### Searching films that contain caesium for one with the wanted work function

I went looking among 10 films that contain caesium for one with a work function of 2.3 eV (tolerance 0.1 eV), running GPAW 26.7.0 with PBEsol on one candidate after another.

For each candidate, the mean nearest-neighbour distance is known from calculations done before:

```
candidate         crystal structure                     film  mean nearest-neighbour distance (Å)
Cs2Rb(010)                     Fmmm                   15.1 Å                               5.0354
CsCoCuS2(100)                 I-4m2                    3.8 Å                               2.3875
CsK(110)                     P4/mmm                   12.2 Å                               4.7888
Cs2WCl4F2(110)                    –    7 Å, F at the surface                               2.4195
Cs2Ag5Br7(110)                    –  14 Å, Cs at the surface                               2.8990
Cs2PdPt2Se4(110)               Fmmm                    8.6 Å                               2.6764
Cs2WBr2Cl4(110)                   –   7 Å, Br at the surface                               2.6473
CsNa2Bi(110)                Heusler                    8.6 Å                               3.3865
Cs2WI2Cl4(110)                    –    7 Å, I at the surface                               2.6916
CsTaTe3(10-10)             P6_3/mmc                    6.9 Å                               2.9786
```

The choice was guided by earlier results on films that contain caesium: those with a larger mean nearest-neighbour distance mostly have a smaller work function.

For Cs2WI2Cl4(110), my first calculation, I got 4.3 eV.

Too high. Next I took CsK(110), whose mean nearest-neighbour distance is larger (4.7888 Å), and got 2.3 eV.

So this is the crystal I was looking for, and I stopped after two runs.